At what biaxial strain in the (010) plane does the mean nearest-neighbour distance of SiGe (Cm) reach 2.3756 Å, within 0.0020 Å? Calculations with Tersoff in LAMMPS 22 Jul 2025 were used to find out. Bear in mind that we can only look at -3, -2, -1 and 0 %, since those are the settings for which runs can be done here.

Starting from 0 %, the first result is 2.3902 Å. The value so far is too high. Since stretching a crystal usually moves its atoms apart, the next setting to try is -2 %, which gives 2.3609 Å. From the last two runs, a linear estimate places the target at about -1.0 %. At -1 %, the closest available setting, the result is 2.3765 Å. The search is finished: the result lies within the tolerance, reached in three runs.